**Searching crystals of four elements for a chosen bulk modulus**

We search 10 crystals of four elements for a bulk modulus of 102.74 GPa, within 4.00 GPa, calculating one candidate at a time with PBEsol in GPAW 26.7.0.

The next table collects the mean nearest-neighbour distance for each candidate, as found in earlier calculations.

```
candidate   structure  mean nearest-neighbour distance (Å)
InCd2AuSe4      I-42m                                 2.60
Al2InSbAs2      I-4m2                                 2.54
CsPbBrCl2      P4/mmm                                 3.07
GePbB2O6          R-3                                 1.55
Al2GaInSe6         R3                                 2.54
TaPbNO2        P4/mmm                                 2.18
CsScBr2Cl      P4/mmm                                 2.82
CsSrBrCl2        P4mm                                 3.00
AlGa2Ag3S6       P31m                                 2.41
CaAlSbO        P6_3mc                                 2.15
```

Among crystals of four elements, a larger mean nearest-neighbour distance mostly goes with a lower bulk modulus, according to earlier results. This guides our next pick. For Al2InSbAs2, our first candidate, the bulk modulus is 60.35 GPa. That is too low, so we turn to a crystal with a smaller mean nearest-neighbour distance: TaPbNO2, with 2.18 Å. It gives 213.59 GPa. Linear estimate: a mean nearest-neighbour distance of about 2.44 Å. Among the remaining crystals, AlGa2Ag3S6 (2.41 Å) comes nearest, and its result is 86.32 GPa. After three runs, we stop the search. The rule and the results point to a mean nearest-neighbour distance between 2.18 Å and 2.41 Å, and no candidate we have not yet tried lies in that window. AlGa2Ag3S6 comes closest, with 86.32 GPa.